Setting the mean nearest-neighbour distance of ReMoTe4 (P-6m2) through the pressure

The goal is a mean nearest-neighbour distance of 2.7524 Å for ReMoTe4 (P-6m2), within 0.0010 Å. We look for the pressure that gives it. The runs use rVV10 in VASP 6.6.1. Nothing between the listed points is computed. The available settings are 0, 1, 2, 3 and 4 GPa.

At 0 GPa, the first run gives 2.7578 Å. The value came out too high. What we know is that pressure usually brings the atoms closer together. So 1 GPa is the sensible next step. It gives 2.7517 Å. So 1 GPa is our answer. Its value of 2.7517 Å lies within the tolerance. That took two runs. Exactly 2.7524 Å would lie near 0.89 GPa. That follows from interpolating between the runs.